The pressure at which Ag (fcc) reaches a target lattice parameter a

The aim is to find the pressure at which the lattice parameter a of Ag (fcc) reaches 4.0220 Å, to within 0.0020 Å. This is determined from calculations with PBEsol in the unnamed code. Runs can be carried out at 0, 1.5, 3 and 4.5 GPa, and nowhere in between.

At 0 GPa, the first calculation gives 4.0526 Å. At this stage the result is too high. It is known that pressure usually shortens the lattice parameters, so the search moved to 3 GPa, which gave 4.0208 Å. This meets the target within the tolerance, so the search is complete after two runs.